This problem asks for the strain along [110] under uniaxial stress that brings the density of Ni3Pt3Sn2 (P-4m2) to 14.449 g/cm³, within 0.006 g/cm³. Each run is a PBEsol calculation in VASP. Runs are possible at -2.4, -1.6, -0.8 and 0 %, and at no intermediate or other setting.

A first run is made at 0 %. It gives 14.410 g/cm³. With the value too low, the choice of the next setting follows from physics: stretching a crystal usually lowers its density. The run at −0.8 % gives 14.452 g/cm³. The target is thus met within the tolerance, and the search concludes after two runs. By interpolation between the runs, a value of exactly 14.449 g/cm³ corresponds to about −0.743 %.